The task is to find the thickness of a hydrogen-capped film with (001) faces giving SiGe (Pmma) an electron affinity of 3.88 eV, to within 0.02 eV. Runs are done with LDA in VASP. The structures used here had been relaxed with PBEsol. Runs are possible only at 5.5, 11.1, 16.6 and 22.2 Å.

Starting at 16.6 Å gives 4.01 eV. The value is too high, but a single run cannot tell which way to move. At 5.5 Å we get 3.56 eV. With the target between 5.5 Å and 16.6 Å, the next run is at 11.1 Å, which gives 3.87 eV. The target, 3.88 eV, is met within tolerance. Search complete.

Each run from this report appears below in the sequence in which it was made.

```
thickness (Å)  electron affinity (eV)
16.6                             4.01
5.5                              3.56
11.1                             3.87
```